The task is to find, among 9 crystals of space group P4/mmm that contain nitrogen, one with a density within 0.300 g/cm³ of 10.590 g/cm³. Each candidate requires a separate rev-vdW-DF2 calculation in CP2K. Known mean atomic mass of the candidates:

| candidate | mean atomic mass (u) |
|---|---|
| HfInN2 | 80 |
| ZrNbN2 | 53 |
| Hf3TaN4 | 97 |
| YScN2 | 40 |
| TiNbCN | 42 |
| Hf2CN | 96 |
| ScAlN2 | 25 |
| ZrHfN2 | 74 |
| ZrHf3N4 | 85 |

The choice is guided by earlier results for crystals of space group P4/mmm that contain nitrogen, in which a higher mean atomic mass was mostly accompanied by a higher density.

Run 1: ScAlN2, 4.110 g/cm³. Since the value lies below the target, ZrHfN2 is chosen for its higher mean atomic mass of 74 u. It yields 10.448 g/cm³. This is the crystal sought. The search is complete after two runs.